In this example, runs with PBE in VASP are made at different settings of biaxial strain in the (0001) plane until the in-plane stress of MgZn2Cd3S6 (P3m1) lies within 0.200 GPa of -1.120 GPa. Calculations are available only at the following settings: -2, -1, +1 and +2 %.

A first calculation at -2 % gives -2.126 GPa. So far the value is too low. It is known that more stretching needs more tensile stress. The search therefore moves to +1 %, with the result 1.009 GPa.

A straight line through the last two runs reaches the target at about -1.0 %. The nearest available setting is -1 %, which gives -1.032 GPa. This meets the target of -1.120 GPa within the tolerance. The search is complete.